Search over biaxial strain in the (001) plane for a specified minimum direct gap of GaAl3N4 (Pm-3m)

At what biaxial strain in the (001) plane does GaAl3N4 (Pm-3m) have a minimum direct gap of 2.898 eV, within 0.020 eV? This is determined by calculation, using HSE06@PBE in GPAW. The crystal structures were relaxed beforehand with PBEsol. Only the settings 0, +0.75, +1.5 and +2.25 % are available for calculation.

A first calculation at 0 % yields 3.233 eV. Because the first setting was at the edge of the range and its value was too high, the remaining settings all lie in one direction. +1.5 % follows and returns 3.007 eV. A straight line through the last two runs reaches the target at about +2.22 %. The nearest available setting is +2.25 %, which gives 2.888 eV. This meets the target of 2.898 eV within tolerance. The search is complete after three runs.